## The pressure at which V2FeAu (P4/mmm) reaches a chosen lattice parameter c

We look for the pressure that brings the lattice parameter c of V2FeAu (P4/mmm) to 5.4408 Å, allowing a deviation of 0.0090 Å. Each run uses PET-OMat-S in UPET. Calculations can only be carried out at the following settings: 0, 4, 8, 12 and 16 GPa.

The first run, at 4 GPa, gives 5.5311 Å.

It is known that pressure usually shortens the lattice parameters. Since the value so far is too high, this points the search toward 8 GPa, and that setting gives 5.4836 Å.

A straight line through the last two runs reaches the target at about 11.6 GPa. The nearest available setting is 12 GPa, which gives 5.4391 Å.

That result is close enough to 5.4408 Å, and the search stops after three runs.

Every calculation mentioned above appears in the table below, listed in the order it was run.

| pressure (GPa) | c (Å) |
|---|---|
| 4 | 5.5311 |
| 8 | 5.4836 |
| 12 | 5.4391 |